We look for the biaxial strain in the (001) plane that brings the in-plane stress of Hf5NbN6 (C2/m) to 6.05 GPa, within 0.60 GPa, using PET-OMat-S calculations in UPET 0.3.1. Only the settings -1.5, -0.75, +0.75 and +1.5 % are available for calculation.

The first run, at +0.75 %, gives 3.12 GPa. The current value is too low. It is known that more stretching needs more tensile stress, so the search shifts to +1.5 % and finds 6.22 GPa. This result lies close enough to the target of 6.05 GPa, and the search ends after two runs.